# Tuning the mean nearest-neighbour distance of GaInSbP (P3m1) through the biaxial strain in the (0001) plane

Here is our question. At which biaxial strain in the (0001) plane does the mean nearest-neighbour distance of GaInSbP (P3m1) reach 2.529 Å, within 0.002 Å? We answer it with PET-OMat-S calculations in UPET. Only the following settings can be chosen for a run: -2.4, -1.2, 0, +1.2 and +2.4 %.

Our starting point is 0 %. There the calculation gives 2.517 Å. The current value is too low. Here the physics helps, since stretching a crystal usually moves its atoms apart. The next setting is therefore +2.4 %. It gives 2.542 Å.

Draw a straight line through the last two runs. It reaches the target at about +1.2 %. The nearest available setting is +1.2 %, which gives 2.530 Å. The result is close enough to the target of 2.529 Å. We can stop the search now.